Selecting a crystal from crystals that contain aluminium by its formation energy

Which of 13 crystals that contain aluminium has a formation energy of −1.4048 eV/atom, within 0.1000 eV/atom? I calculate the formation energy with AM05 in SIESTA 5.4.2, one candidate at a time.

I start from the known mean atomic mass of the candidates, listed here.

| candidate | mean atomic mass (u) |
|---|---|
| LiAl2AgTe4 (I-4) | 84.90 |
| AlGaO3 (C2/m) | 28.94 |
| Al6GaSbAs6 (Cm) | 57.35 |
| AlIn3Au2 (Cmmm) | 127.56 |
| Al3Cu (I4/mmm) | 36.12 |
| Y2Al3N5 (R-3m) | 32.88 |
| NaAl2AgTe4 (I-4) | 86.90 |
| Al2Cu3Ag3 (Pmm2) | 71.03 |
| Al3Ag (I4/mmm) | 47.20 |
| Mg4Al6SO12 (I-43m) | 21.01 |
| LaAl3Cu (I4mm) | 56.68 |
| AlGaCu2O4 (P-3m1) | 35.97 |
| Y4Al2Si4SnPb (P-1) | 70.65 |

For crystals that contain aluminium, earlier results link a higher mean atomic mass to a higher formation energy in most cases. I pick candidates with this in mind.

First I calculate NaAl2AgTe4 and get −0.4291 eV/atom. Too high, so I move to a lower mean atomic mass and pick LaAl3Cu (56.68 u). The result is −0.4323 eV/atom. Above the target. A crystal with a lower mean atomic mass comes next, Mg4Al6SO12 with 21.01 u, giving −2.7741 eV/atom. A straight line through the last two results puts the target at a mean atomic mass of about 41.87 u. Of the candidates left, Al3Ag comes nearest, with 47.20 u, and it gives 0.0163 eV/atom. Drawing a straight line through the last two points, I expect the target near a mean atomic mass of 33.86 u. I take Y2Al3N5, at 32.88 u the nearest one left, and get −1.4064 eV/atom. With this crystal the search is complete after five runs.